### Finding a target work function among films that contain rhodium

We look among 10 films that contain rhodium for one with a work function of 5.58 eV, within 0.08 eV. The work function is calculated with PBE in the unnamed code, one candidate after another.

For each candidate, the mean nearest-neighbour distance is already known from earlier calculations, and we list it below.

| candidate | crystal structure | film | mean nearest-neighbour distance (Å) |
|---|---|---|---|
| Li2Ga4PtRh(10-10) | R-3m | 3.8 Å | 2.54 |
| Rh2O3(0001) | R-3c | 4.7 Å | 1.95 |
| Pt2Rh3Ir(100) | – | 13 Å, Pt at the surface | 2.68 |
| Al5Cu3Rh2(010) | Cm | 8.2 Å | 2.48 |
| PdPtRh(0001) | – | 14 Å, Pt at the surface | 2.74 |
| Na2LiRh3O6(010) | C2/m | 4.7 Å | 2.08 |
| Pd2Rh(0001) | – | 14 Å, Pd at the surface | 2.73 |
| PtRh(101) | P4/mmm | 11.3 Å | 2.73 |
| Cu2Rh3Ir(100) | – | 13 Å, Cu at the surface | 2.65 |
| CoRh(11-20) | WC type | 8.0 Å | 2.48 |

For films that contain rhodium, earlier results indicate that the work function is mostly larger where the mean nearest-neighbour distance is larger. The choice of candidates follows this trend. Our first calculation is for Pd2Rh(0001), and the result is 5.08 eV. Too low. Following the rule of thumb, we move to a larger mean nearest-neighbour distance and calculate PdPtRh(0001) (2.74 Å), which gives 5.57 eV. This value lies within the tolerance of the target, so this crystal is the one we were looking for.